### Matching a wanted maximum zone-centre phonon frequency without LO shift within crystals that contain mercury

Which of these 12 crystals that contain mercury comes to a maximum zone-centre phonon frequency without LO shift of 281.4 cm⁻¹, within 5.0 cm⁻¹? Each is calculated in turn with PBEsol using VASP 6.6.1.

For each candidate, the mean nearest-neighbour distance is already known from previous calculations:

| candidate | structure | mean nearest-neighbour distance (Å) |
|---|---|---|
| CaHg2Sb2 | P-3m1 | 2.924 |
| MgCd2HgSe4 | Cm | 2.606 |
| HgPt3 | Cu3Au type | 2.834 |
| Zn3Hg2Te5 | I-4m2 | 2.690 |
| HgSe | zinc blende | 2.661 |
| CdHgTeSe | Pmm2 | 2.702 |
| Hg3Te2Se | I-4m2 | 2.752 |
| MgHg3 | Cu3Au type | 3.125 |
| MgHgPb2As4 | I-4 | 2.646 |
| MgCdHgTe3 | P3m1 | 2.801 |
| MnHgTeSe | P3m1 | 2.625 |
| Na2HgI4 | P-42m | 2.896 |

For crystals that contain mercury, previous calculations show a trend: as the mean nearest-neighbour distance rises, the maximum zone-centre phonon frequency without LO shift mostly falls. A larger mean nearest-neighbour distance therefore suggests a lower maximum zone-centre phonon frequency without LO shift.

The first candidate is Zn3Hg2Te5, with a maximum zone-centre phonon frequency without LO shift of 184.8 cm⁻¹. Too low. The next candidate should have a smaller mean nearest-neighbour distance, so we take MnHgTeSe (2.625 Å). Its result is 190.4 cm⁻¹. The last value is too low. A smaller mean nearest-neighbour distance points to MgCd2HgSe4, at 2.606 Å, which gives 279.9 cm⁻¹. This result lies within the tolerance, which identifies the crystal being searched for.